This search covers 13 point defects in crystals that contain platinum, and the aim is a substitution energy of 1.927 eV within 0.100 eV. Candidates are calculated one by one with r2SCAN in the unnamed code. Listed below is the change in volume per atom of every candidate, as obtained in earlier calculations.

| candidate | crystal structure | defect | change in volume (%) |
|---|---|---|---|
| HgPt2Se3 | P-3m1 | In-doped, cell of 36 atoms | 1.885 |
| TiPt3 | Cu3Au type | W-doped, cell of 32 atoms | 0.277 |
| YGa3Pt | I-4m2 | Zn-doped, cell of 25 atoms | -0.110 |
| Pt3Te4 | R-3m | I-doped, cell of 28 atoms | 1.019 |
| AlCuPt2 | P4/mmm | Ni-doped, cell of 32 atoms | -0.215 |
| Ni3Pd2Pt3Si4 | Pm | Ga-doped, cell of 24 atoms | 0.686 |
| AuPt | WC type | Cu-doped, cell of 36 atoms | -0.876 |
| CoPtO2 | R-3m | Zn-doped, cell of 28 atoms | 1.372 |
| Ni3PtSi4 | Pm | Co-doped, cell of 32 atoms | -0.299 |
| Cs2PtI6 | Fm-3m | Al-doped, cell of 36 atoms | -0.574 |
| Ni3Pt | Cu3Au type | Mn-doped, cell of 32 atoms | 0.752 |
| PdPtGe | Pm | In-doped, cell of 27 atoms | 1.511 |
| In2Pt | antifluorite | Sn-doped, cell of 24 atoms | 3.224 |

The choice draws on earlier results for point defects in crystals that contain platinum: those with a larger change in volume per atom mostly show a higher substitution energy. A first calculation, for In-doped PdPtGe, yields a substitution energy of 0.109 eV. The value lies below the target, so the search turns to a larger change in volume per atom and takes Sn-doped In2Pt, at 3.224 %. This gives 1.917 eV. Its value matches the target of 1.927 eV within the tolerance, so the search ends here.